Using PET-OMAD-S in UPET, we calculate the elastic constant C12 of 11 crystals that contain boron one at a time until one reaches 56.18 GPa, within 3.00 GPa. Previous calculations supply the volume per atom for all candidates, which the table shows.

| candidate | volume per atom (Å³) |
|---|---|
| GaB2P3 (P3m1) | 14.1 |
| InBN2 (I-42d) | 9.5 |
| Al5B2P7 (R3m) | 17.9 |
| WB2 (P6/mmm) | 8.7 |
| LuBS3 (R-3c) | 20.6 |
| Ta4B3 (R3m) | 13.1 |
| AlBAsN (R3m) | 12.4 |
| In3B4Sb4As3 (R3m) | 21.8 |
| In3BAs2P2 (R3m) | 23.1 |
| HfNb3B8 (P6/mmm) | 9.2 |
| AlB3P4 (P3m1) | 13.4 |

For crystals that contain boron, earlier results link a larger volume per atom to a lower elastic constant C12 in most cases. We let this steer the search.

1. We start with AlB3P4, whose elastic constant C12 comes out at 61.45 GPa.
2. Since the value lies above the target, we move to a larger volume per atom and take GaB2P3, at 14.1 Å³. It yields 61.71 GPa.
3. Contrary to the rule of thumb, GaB2P3 takes us further from the target. Clearly, the volume per atom is not all that counts. We need a lower value, so we choose Al5B2P7, with a larger volume per atom of 17.9 Å³. Its result is 58.68 GPa.

This crystal meets the requirement, and we end the search.